The aim is a crystal among 15 films that contain sulfur whose electron affinity is 5.9 eV, within 0.1 eV. The electron affinity is obtained with r2SCAN in GPAW 26.7.0 for one candidate after another. The following values of band gap come from earlier calculations on the candidates.

```
candidate	crystal structure	film	band gap (eV)
CaSO4(001)	Cmcm	10.5 Å	6.3
HfTiS4(010)	Cmmm	8.4 Å	0.7
ZrHfS4(100)	I-4m2	10.1 Å	1.3
Pb2SeS(100)	Pmn2_1	6.4 Å	0.9
ZnS(001)	P4_2/mnm	3.8 Å	3.7
SrAgSF(100)	P4/nmm	8.1 Å	1.2
Ca3SeS2(11-20)	P-6m2	6.0 Å	2.2
Li2GePbS4(100)	I-42m	16.2 Å	2.2
Na4SeS(101)	P4/mmm	7.7 Å	2.8
Pb5Se2S3(010)	Immm	9.2 Å	1.1
Pb4Te3S(100)	C2/m	14.5 Å	1.2
CsGaS2(001)	C2/c	11.0 Å	3.2
ZrS2(100)	Pca2_1	12.8 Å	1.5
Li2S(110)	antifluorite	10.1 Å	3.9
Zn2CdSeS2(11-20)	P3m1	7.9 Å	2.3
```

Among films that contain sulfur, a larger band gap has mostly gone with a smaller electron affinity in earlier results. The search uses this to pick the next candidate.

1. A first calculation for ZrHfS4(100) yields 5.1 eV.
2. With the value too low, the next candidate is HfTiS4(010), with a smaller band gap (0.7 eV). It yields 5.9 eV.

After two runs, HfTiS4(010) gives 5.9 eV, which meets the target of 5.9 eV.